## Matching a set effective electron mass within a group of crystals of space group Cm

This search covers 10 crystals of space group Cm. The goal is an effective electron mass of 0.955 mₑ, within 0.030 mₑ. Candidates are calculated one at a time with LDA in GPAW 26.7.0. Before these calculations, all structures were relaxed with PBE. For each candidate, the minimum direct gap is already known from previous calculations. The table collects them.

| candidate | minimum direct gap (eV) |
|---|---|
| Ga5InP6 | 0.91 |
| HfSi2GeO8 | 3.61 |
| Al2GaIn2P5 | 1.30 |
| ScAlGa2O6 | 2.68 |
| YAl3Ga2N6 | 2.67 |
| Sc2SiGeO7 | 4.38 |
| YGaIn2N4 | 0.54 |
| Al6Sb2As3P | 0.87 |
| Y2SiGeO7 | 4.23 |
| AlGa2InO6 | 1.54 |

We know something about crystals of space group Cm from earlier results. Their minimum direct gap and effective electron mass mostly rise together. So a candidate with a larger minimum direct gap likely has a larger effective electron mass.

1. The first calculation is for ScAlGa2O6. It gives 0.334 mₑ.
2. This is too low. So we pick a crystal with a larger minimum direct gap: Y2SiGeO7, with 4.23 eV. It gives 0.472 mₑ.
3. We are below the target. Next is Sc2SiGeO7, with a larger minimum direct gap of 4.38 eV. Its result is 2.224 mₑ.

The search ends here without a match. Based on the results so far and the rule that guided the search, the wanted crystal should have a minimum direct gap between 4.23 eV and 4.38 eV. None of the untried candidates has a minimum direct gap in that range. The closest result was that of Y2SiGeO7, with 0.472 mₑ. The search took three runs in total.